The question was which of 12 crystals that contain phosphorus has a lattice thermal conductivity at 300 K of 29.2 W/(m K), within 0.8 W/(m K). We calculated the lattice thermal conductivity at 300 K for one candidate at a time with PBEsol in the unnamed plane-wave code.

The mean atomic mass was already known for every candidate and is listed below.

| candidate | structure | mean atomic mass (u) |
|---|---|---|
| CuPS | Pnma | 42.2 |
| Ga5Sb3P2 | R3m | 77.6 |
| Al3InP4 | Amm2 | 40.0 |
| Ga3In2As2P3 | R3m | 68.2 |
| Al6Sb2AsP3 | P3m1 | 47.8 |
| CuSi2P3 | Imm2 | 35.4 |
| AlGaSbP | P3m1 | 62.4 |
| In5As3P2 | R3m | 86.1 |
| In6SbAs3P2 | P3m1 | 91.4 |
| B5SbAs3P | R3m | 43.2 |
| Al3Sb2P | Imm2 | 59.2 |
| GaInAsP | Pmc2_1 | 72.6 |

For crystals that contain phosphorus, earlier results indicated that the lattice thermal conductivity at 300 K is mostly lower where the mean atomic mass is higher. The choice was guided by this.

A first calculation for In5As3P2 gave 23.1 W/(m K).

The result fell short of the target, so we went to Ga5Sb3P2, whose mean atomic mass of 77.6 u is lower. It gave 15.0 W/(m K).

This went the wrong way for Ga5Sb3P2, contrary to the rule of thumb. Clearly the mean atomic mass did not account for everything, and the search continued. Since the result was too low, we chose GaInAsP, with a lower mean atomic mass (72.6 u). Its result was 22.3 W/(m K).

From a linear estimate through the last two results, the target lay near a mean atomic mass of 67.9 u. Of the candidates left, Ga3In2As2P3 came closest with 68.2 u. It gave 16.6 W/(m K).

The result of Ga3In2As2P3 moved away from the target despite its mean atomic mass, so the rule of thumb did not hold here. We continued. Since the result was too low, we chose AlGaSbP, with a lower mean atomic mass (62.4 u). Its result was 25.8 W/(m K).

A linear estimate gave about 60.3 u for the mean atomic mass. The closest candidate left was Al3Sb2P, with 59.2 u, and it came out at 29.4 W/(m K).

The result was within the tolerance, and the search ended with this crystal.